A search among sheets that contain oxygen for a given ionisation energy

One of 15 sheets that contain oxygen with an ionisation energy of 5.61 eV, within a tolerance of 0.20 eV, is sought. The candidates are calculated in turn with r2SCAN+rVV10, using VASP 6.6.1. The geometries had been obtained in advance by relaxation with r2SCAN+D3(BJ).

From earlier calculations, the band gap is known for each of the candidates. The table below gives these values.

| candidate | form | band gap (eV) |
|---|---|---|
| CdMoTeO6 | 2 layers | 3.414 |
| SbAsO4 | 2 layers | 3.925 |
| SbPO4 | 2 layers | 4.604 |
| Bi2S2O | single layer | 1.143 |
| Ge3Sb2O9 | 2 layers | 3.891 |
| LuBiS2O | single layer | 0.979 |
| LaIO | 2 layers | 3.834 |
| ZrMo2O8 | 2 layers | 3.638 |
| SnO | 3 layers | 0.595 |
| AgBiCl2O | single layer | 1.349 |
| AlHO2 | 2 layers | 5.161 |
| VClO | 2 layers | 0.175 |
| As2O3 | 2 layers | 4.163 |
| ZnCdH4O4 | 2 layers | 2.680 |
| Tl2O | 4 layers | 0.995 |

The choice is guided by a trend seen in earlier results for sheets that contain oxygen: among them, a larger band gap mostly goes with a higher ionisation energy.

The calculation is first performed for SbPO4, yielding an ionisation energy of 6.70 eV. The value is too high. The next candidate is therefore CdMoTeO6, whose band gap is smaller, at 3.414 eV, and for which 8.31 eV is obtained. The result for CdMoTeO6 moved away from the target, contrary to the rule of thumb, so the band gap evidently does not account for everything. The search is continued. Since the value exceeds the target, a candidate with a smaller band gap is chosen, namely VClO (0.175 eV). The calculation yields 5.75 eV. This crystal meets the target of 5.61 eV within the tolerance and is thus the one that was sought. The search required three runs.